Here the target is a surface energy of 1.373 J/m², within 0.040 J/m². There are 14 films that contain tin to choose from. We work through them one at a time with PBEsol in SIESTA. Earlier calculations give the mean nearest-neighbour distance of each candidate. They are listed below.

```
candidate,crystal structure,film,mean nearest-neighbour distance (Å)
AuSn(10-10),NiAs type,15.0 Å,2.804
CoCuSn2(10-10),P-3m1,6.9 Å,2.503
AuSn2Pb2(100),Aea2,6.9 Å,2.785
CuAuSn2(10-10),P-3m1,14.7 Å,2.647
AgAu2Sn(110),Cmcm,10.2 Å,2.857
SnPbSe2(100),P4/nmm,8.7 Å,2.840
Li3ZnSn(11-20),R3m,9.1 Å,2.658
LiMgSn(110),half-Heusler,4.5 Å,2.870
PtSn4(110),Ccce,11.2 Å,2.730
BaSn(001),Cmcm,9.5 Å,3.266
CuAuSn(001),I4/mmm,13.0 Å,2.704
In2Sn(010),C2/m,6.7 Å,3.142
PtSn(11-20),NiAs type,8.2 Å,2.689
Cu2AuSn(110),Cmcm,10.0 Å,2.589
```

Earlier results for films that contain tin show a pattern. Those with a larger mean nearest-neighbour distance mostly have a lower surface energy. This guides our choice.

We begin with AuSn2Pb2(100). It gives 0.654 J/m². The result is below the target. We move to CoCuSn2(10-10), with a smaller mean nearest-neighbour distance of 2.503 Å. Its result is 1.389 J/m². This crystal meets the target of 1.373 J/m². The search is complete.